A target lattice parameter b of 3.8805 Å, with a tolerance of 0.0090 Å, is set for Ga2In6Te3Se5 (Pm). The required share of In replaced by Al is located by calculations with r2SCAN+D3(BJ) in GPAW 26.7.0. Runs are restricted to 0, 16.7, 66.7, 83.3 and 100 %.

A first run is made at 66.7 % and gives 3.9331 Å.
The value exceeds the target. Since the direction is not known from a single run, a second run is made at 83.3 %, giving 3.9100 Å.
The change was in the right direction but too small. A further step to 100 % is made and gives 3.8786 Å.
The result is close enough to 3.8805 Å, so the search is ended. In total, three runs were made.